Searching crystals that contain cobalt for a given formation energy

Which of these 16 crystals that contain cobalt reaches a formation energy of -0.419 eV/atom, within 0.050 eV/atom? Candidates are calculated singly with PBE in VASP.

Start from mean nearest-neighbour distance, known for each candidate from earlier calculations.

```
candidate           mean nearest-neighbour distance (Å)
CoCuGe2O6 (R3)                                   1.9225
Fe5Co (P-3m1)                                    2.4659
Ti2AlCo (P4/mmm)                                 2.6338
TiTaCo (P3m1)                                    2.6120
TiCoNiSi6 (I4mm)                                 2.3551
Co2Ni2PdPt3 (Pmm2)                               2.6060
ZnCoO2 (R-3m)                                    2.1448
CrCoF4 (Cmmm)                                    2.0147
CoAg (Fdd2)                                      2.5252
Co2Cu2Pt (R3m)                                   2.5583
ScCoSi (Pnma)                                    2.4584
Co3Te4 (Fd-3m)                                   2.4644
CoNi3Si2 (P-3m1)                                 2.3334
CoNi2Si6 (Immm)                                  2.3251
Li2MnCoP2 (P-4m2)                                2.3533
CoNiCu2 (P4mm)                                   2.4821
```

Guide: in earlier results for crystals that contain cobalt, the formation energy is mostly higher where the mean nearest-neighbour distance is larger. We start with CoAg: 0.420 eV/atom. This is too high, so a crystal with a smaller mean nearest-neighbour distance comes next: ZnCoO2, with a mean nearest-neighbour distance of 2.1448 Å. It gives -0.920 eV/atom. Linear estimate from the last two results: a mean nearest-neighbour distance of about 2.2870 Å. The closest remaining candidate is CoNi2Si6, at 2.3251 Å. It gives -0.423 eV/atom. This is the one looked for. It agrees with -0.419 eV/atom within the tolerance.